### Choosing number of layers to set the band gap of HfSeS (P3m1)

Using PBE in CP2K 2026.2, I look for the number of layers at which HfSeS (P3m1) reaches a band gap of 0.80 eV, within 0.02 eV. The crystal structures were relaxed beforehand with PBE+D3(BJ). I can run calculations only at the following settings: 1, 2, 3 and 5 layers.

Starting at 3 layers, I get 0.63 eV. Too low so far. I probe 5 layers to see which way the value moves, and obtain 0.49 eV. The value moved away from the target, so I go the other way, to 2 layers. It gives 0.71 eV. That moved toward the target without reaching it. The next run is further on, at 1 layer, and gives 0.81 eV. 1 layer gives 0.81 eV, which is close enough to 0.80 eV. That completes the search in four runs.